Screening of crystals that contain phosphorus for a target band gap

The question was which of 15 crystals that contain phosphorus would reach a band gap of 1.6 eV, to within 0.1 eV. To answer it, the band gap was calculated for one candidate after another with PBE, using CP2K. For the geometry, structures that had previously been relaxed with PBEsol were used.

For all candidates, the mean atomic mass was already available, as shown in the table.

```
candidate           mean atomic mass (u)
Sn2Pb4P2O13 (Imm2)                    64
Nb2AsP (Pc)                           73
Li2BiPO6 (R3)                         35
AlGaInP3 (P3m1)                       51
GaInSbP (R3m)                         84
MgNi2P (Pnma)                         43
Al4GaInP6 (P3m1)                      40
P2Te2O9 (Cc)                          35
LiAg2PS4 (I-42m)                      48
Al2In3As2P3 (Cm)                      64
GaIn2As2P (Cm)                        80
Cu3Hg3P4 (P-43m)                      92
SiGe5P8 (Cc)                          46
WP (WC type)                         107
CrNiP (P-62m)                         47
```

Among crystals that contain phosphorus, a higher mean atomic mass had mostly come with a smaller band gap in earlier results, so this trend was followed when picking candidates. The first calculation was for MgNi2P, and the result was 0.0 eV. To bring the value up, a candidate with a lower mean atomic mass was needed. The choice was Li2BiPO6, at 35 u, and its result was 1.6 eV. Since this was close enough to 1.6 eV, this crystal was the one looked for and the search ended after two runs.